Which thickness of a film with (11-20) faces gives MgSiN2 (P3m1) an electron affinity of 2.982 eV within 0.030 eV? Calculations with PBE in Quantum ESPRESSO 7.5 answer this. The accessible settings are limited to 4.7, 6.2, 7.8 and 9.3 Å.

We start at 4.7 Å and obtain 3.600 eV.

Too high a value from the first run, made at the outermost setting, leaves one side to search. Running 6.2 Å next yields 3.117 eV.

The last step went the right way but not far enough. Going further, to 7.8 Å, gives 3.107 eV.

The change was in the right direction but too small, so the next run is at 9.3 Å. It gives 3.001 eV.

With the result this close to 2.982 eV, within the tolerance, no further runs are needed. The search took four runs.